Locating the biaxial strain in the (001) plane that gives YInN2 (P4/mmm) a chosen in-plane stress

For YInN2 (P4/mmm), the question is which biaxial strain in the (001) plane gives an in-plane stress of 3.4 GPa, to within 0.7 GPa. It is answered with r2SCAN calculations in VASP. Runs can be performed only at -2, -1, +1 and +2 %.

Starting at −1 % gives −3.5 GPa.

+2 % is chosen next because the value is too low and more stretching needs more tensile stress. It gives 5.8 GPa.

By a linear estimate the target lies at about +1.2 %. The nearest setting is +1 %, and it returns 3.1 GPa.

The result is close enough to the target, and no further runs are needed.